# Finding the pressure at which NaLi2F3 (Immm) attains a chosen lattice parameter c

I sought the pressure at which the lattice parameter c of NaLi2F3 (Immm) reaches 8.8698 Å within 0.0100 Å, using PBEsol calculations in VASP 6.6.1. Calculations can be carried out only at the following settings: 0, 1.5, 3, 4.5 and 6 GPa.

I began at 1.5 GPa and obtained 8.9244 Å. The value obtained so far was too high. Since pressure usually shortens the lattice parameters, I chose 3 GPa as the next setting, which gave 8.8667 Å.

The result agrees with the target within the tolerance, and the search was complete after two runs. Between the computed settings, 8.8698 Å would be reached exactly at approximately 2.92 GPa.